Among crystals that contain phosphorus, a crystal with the wanted volume per atom

The task is to find, among 10 crystals that contain phosphorus, a crystal whose volume per atom lies within 0.4 Å³ of 25.8 Å³. Candidates are calculated one after the other with r2SCAN+D3(BJ)-ATM in the unnamed code.

The candidates are listed below together with their known mean atomic masses.

```
candidate	mean atomic mass (u)
Ga2CuPSeS (C222_1)	57
In4AsP3 (P3m1)	78
CsCd4P3 (R-3m)	84
Al3GaP2N2 (P3m1)	30
AsPO4 (Cmcm)	28
GaInP2 (P-4m2)	62
Ga6As5P (P3m1)	69
TaPBr8 (P2/m)	85
In2PN (P-4m2)	69
AlIn3P4 (P-43m)	62
```

Earlier results for crystals that contain phosphorus show that those with a higher mean atomic mass mostly have a larger volume per atom. This guides the choice of the next candidate.

1. AsPO4 is calculated first. Its volume per atom is 12.0 Å³.
2. With the value too low, a candidate with a higher mean atomic mass follows. CsCd4P3, whose mean atomic mass is 84 u, gives 25.9 Å³.

The search ends here, as this crystal is the one that was looked for.